# Among sheets that contain selenium, a crystal with a given minimum direct gap

To find which of 14 sheets that contain selenium reaches a minimum direct gap of 1.98 eV within 0.05 eV, calculations with HSE06+D3 in VASP are made candidate by candidate. Listed below is the mean nearest-neighbour distance of each candidate, taken from earlier calculations.

| candidate | form | mean nearest-neighbour distance (Å) |
|---|---|---|
| AlIn2Se3 | 2 layers | 2.49 |
| Ga2Se5 | 2 layers | 2.42 |
| HfSe2 | 2 layers | 2.66 |
| BiSe2 | 2 layers | 2.56 |
| MgPSe3 | 2 layers | 2.29 |
| Mo4Se7S | single layer | 2.46 |
| In2TeSe | 2 layers | 2.74 |
| Mo2SeS3 | 2 layers | 2.40 |
| Mg2Al2Se5 | single layer | 2.45 |
| Al2Se5 | 2 layers | 2.40 |
| Hf2TiSe4S2 | single layer | 2.55 |
| ZrSn3Se8 | 2 layers | 2.69 |
| Sb2Te2Se | single layer | 2.90 |
| SbSe2 | single layer | 2.49 |

Among sheets that contain selenium, a larger mean nearest-neighbour distance has mostly gone with a smaller minimum direct gap in earlier results, and this guides the search.

1. To begin with, MgPSe3 is calculated and yields 3.08 eV.
2. With the result above the target, BiSe2 is chosen for its larger mean nearest-neighbour distance of 2.56 Å. It gives 1.95 eV.

The crystal thus meets the target within the tolerance, and the search ended.